## NbWS4 (P-6m2): reaching a target density by varying the biaxial strain in the (0001) plane

This entry searches for the biaxial strain in the (0001) plane at which NbWS4 (P-6m2) has a density of 6.26 g/cm³, within 0.01 g/cm³. All runs use LDA in GPAW. Runs are available only at -1, -0.5, 0, +0.5 and +1 %.

Run 1 at -1 % gives 6.48 g/cm³.

So far the value is too high. The search moves to -0.5 % because stretching a crystal usually lowers its density. Result: 6.43 g/cm³.

A straight line through the two latest runs meets the target at about +1.20 %. At +1 %, the nearest setting, the run gives 6.26 g/cm³.

This meets the target of 6.26 g/cm³. No further runs.